## A survey of crystals of the NiAs type for a prescribed Fermi velocity

Among 9 crystals of the NiAs type, a crystal is sought with a Fermi velocity of 6.966 ×10⁵ m/s, within a tolerance of 0.300 ×10⁵ m/s. The Fermi velocity of each candidate is calculated in turn with r2SCAN, using GPAW. The crystal structures had been relaxed beforehand with PBEsol.

The table below gives the mean atomic mass of every candidate, which is known in advance.

| candidate | mean atomic mass (u) |
|---|---|
| WP | 107.41 |
| TiS | 39.96 |
| GaSb | 95.74 |
| TiTe | 87.73 |
| ScTe | 86.28 |
| PdBi | 157.70 |
| TiSe | 63.42 |
| NiAs | 66.81 |
| PtBi | 202.03 |

Among crystals of the NiAs type, a higher mean atomic mass has in earlier results mostly gone together with a higher Fermi velocity. The search draws on this tendency.

1. The first candidate is TiSe, for which the Fermi velocity comes out as 2.539 ×10⁵ m/s.
2. Being too low, this value points to a crystal with a higher mean atomic mass. PdBi, with 157.70 u, is calculated next and gives 9.119 ×10⁵ m/s.
3. The last two results, joined by a straight line, point to a mean atomic mass of about 126.85 u. This is best matched among the remaining candidates by WP (107.41 u), for which the value is 7.144 ×10⁵ m/s.

The result matches the target of 6.966 ×10⁵ m/s, so this crystal is the one sought.